# Screening of crystals that contain caesium for a target electronic permittivity

Of 11 crystals that contain caesium, one is sought whose electronic permittivity comes to 4.00, within 0.08. Each candidate is calculated in turn with PBEsol in VASP 6.6.1. The band gap of each candidate is known from earlier calculations and is listed below.

```
candidate          structure  band gap (eV)
Cs2NaI3                P-3m1          3.571
Cs2PbO3               Cmc2_1          1.577
CsAlF4                P4/mmm          7.083
CsRb3F4                Pm-3m          5.156
CsZnCl3     cubic perovskite          1.389
CsCuCl2               P4/nmm          1.508
CsO                    P-62m          1.883
Cs2MgZnF6              Fm-3m          5.381
CsNa3F4                Pm-3m          3.571
Cs2Pd2PtS4              Fmmm          1.275
Cs2TaNbO6               Pmm2          1.892
```

Among crystals that contain caesium, a larger band gap has mostly gone with a lower electronic permittivity in earlier results, and the search uses this as a guide.

The first candidate is CsO, with an electronic permittivity of 3.41. Since the value lies below the target, Cs2Pd2PtS4 is chosen next for its smaller band gap of 1.275 eV. It yields 6.43. To lower the result, a crystal with a larger band gap is taken: Cs2PbO3 (1.577 eV). Its result is 4.08. This crystal meets the target of 4.00 within the tolerance and is the one that was looked for.